**Locating a target density of states near the Fermi level among crystals of space group P4mm that contain carbon**

Which of the 14 crystals of space group P4mm that contain carbon reaches a density of states near the Fermi level of 0.50 states/eV per atom, within 0.02 states/eV per atom? To answer this, PBE calculations in SIESTA 5.4.2 are run for one candidate at a time. The following table gives the mean atomic mass of each candidate, which is already known.

| candidate | mean atomic mass (u) |
|---|---|
| MgHfOs2C4 | 78.9 |
| CaV2C2 | 33.2 |
| V2CdC2 | 47.7 |
| Mn3Cd2Ni3C2 | 59.0 |
| MgV2C2 | 30.0 |
| CsLa2AsC | 99.5 |
| MgZrOs2C4 | 68.0 |
| Hf3TiC2N2 | 79.4 |
| Cd2Co3Ni3C2 | 60.2 |
| MgVOs2C4 | 63.0 |
| Cd2Fe3Ni3C2 | 59.2 |
| NaSr2CBr | 58.0 |
| MgTaOs2C4 | 79.2 |
| SrV2C2 | 42.7 |

The choice draws on earlier results for crystals of space group P4mm that contain carbon: those with a higher mean atomic mass mostly show a lower density of states near the Fermi level.

The first candidate is Cd2Co3Ni3C2, with a density of states near the Fermi level of 0.82 states/eV per atom. Too high. Next comes Hf3TiC2N2, whose mean atomic mass is higher, at 79.4 u, and its result is 0.24 states/eV per atom. From a linear estimate through the last two results, the target lies near a mean atomic mass of 70.8 u. The closest remaining candidate is MgZrOs2C4, at 68.0 u, which gives 0.51 states/eV per atom. With this result, the crystal sought has been found.